Among 14 crystals of the Cu3Au type, one is sought whose maximum zone-centre phonon frequency without LO shift equals 141 cm⁻¹ within 5 cm⁻¹. Each candidate is calculated in turn with r2SCAN in VASP. From earlier calculations, the mean nearest-neighbour distance is known for every candidate. The values are shown below.

| candidate | mean nearest-neighbour distance (Å) |
|---|---|
| Ni3Pd | 2.5530 |
| ScIr3 | 2.7766 |
| YAl3 | 2.9992 |
| Zr3Ag | 3.1103 |
| Ag3Pt | 2.8671 |
| MgPd3 | 2.7808 |
| FeNi3 | 2.4842 |
| SrIn3 | 3.4163 |
| AlPd3 | 2.7399 |
| Pt3Sn | 2.8491 |
| TaMo3 | 2.8629 |
| CoNi3 | 2.4643 |
| AuPd3 | 2.8046 |
| Cu3Au | 2.6436 |

Earlier results for crystals of the Cu3Au type indicate that the mean nearest-neighbour distance and the maximum zone-centre phonon frequency without LO shift mostly move in opposite directions. Candidates with a larger mean nearest-neighbour distance are therefore expected to have a lower maximum zone-centre phonon frequency without LO shift.

For the first candidate, Cu3Au, the calculated maximum zone-centre phonon frequency without LO shift is 221 cm⁻¹. The value exceeds the target. The next choice is YAl3, which has a larger mean nearest-neighbour distance of 2.9992 Å, and the calculation gives 303 cm⁻¹. Contrary to the rule of thumb, YAl3 gives a value further from the target. This shows that the mean nearest-neighbour distance does not decide the outcome alone, and the search goes on. Since the result is above the target, a crystal with a larger mean nearest-neighbour distance is chosen next. This is SrIn3, whose mean nearest-neighbour distance is 3.4163 Å, and its result is 140 cm⁻¹. That result is within the tolerance, so this is the crystal that was sought.